The task is to find the strain along [100] under uniaxial stress at which the static permittivity of BaPb3O4 (I4mm) reaches 16.98, within 0.10. Calculations with PBEsol in the unnamed code answer it. Settings are fixed in advance. They are -0.75, 0, +0.75 and +1.5 %, and runs are possible at these only.

The first run is at 0 %. It gives 17.52. The value is too high. With only one run, the right direction is unclear. The second run, at −0.75 %, gives 16.95.

This is within the tolerance. The search ends. Interpolated between the runs, the value would be exactly 16.98 at about −0.711 %.